The question is at what strain along [110] under uniaxial stress the volume per atom of SiO2 (rutile) reaches 7.905 Å³, to within 0.010 Å³. It is answered by calculations with MACE-MPA-0 in MACE. The set-up allows -3.6, -2.4, -1.2 and 0 % only, so any answer has to come from one of these.

The first run, at -1.2 %, gives 8.046 Å³. Current result too high. Physically, stretching a crystal usually gives it more volume. That points towards -3.6 %, which returns 7.902 Å³. This meets the target of 7.905 Å³ to within the tolerance, and the search ends.